Calculations with PBE+D3(BJ) in Quantum ESPRESSO are used to find the biaxial strain in the (001) plane at which the in-plane stress of SrSbSe2F (P4/nmm) comes to -1.6 GPa, allowing a deviation of 0.3 GPa. Calculations can be performed only at the following settings: -2.4, -1.2, +1.2 and +2.4 %.

The search begins at +2.4 %, where the value obtained is 2.5 GPa. The next run uses -1.2 % and gives -1.5 GPa. This setting was chosen because the value so far was too high, and more stretching needs more tensile stress. This result agrees with the target of -1.6 GPa within the tolerance, and the search ends after two runs.